Finding the strain along [111] under uniaxial stress at which BP (zinc blende) reaches a given bulk modulus

In this exercise we look for the strain along [111] under uniaxial stress at which BP (zinc blende) has a bulk modulus of 166 GPa, within 1 GPa. The calculations are done with PBEsol in Quantum ESPRESSO. In this exercise the calculations can be carried out only at the settings -0.75, 0, +0.75 and +1.5 %, so the answer must be chosen from among these values.

Our first run is made at 0 %, and it gives 170 GPa. This is too high, and a single run does not tell us which way to go, so we make a second run at +1.5 %. It gives 162 GPa. A straight line through the last two runs reaches the target at about +0.75 %. The nearest available setting is +0.75 %, and it gives 166 GPa. Since this is close enough to the target of 166 GPa, no further runs are needed.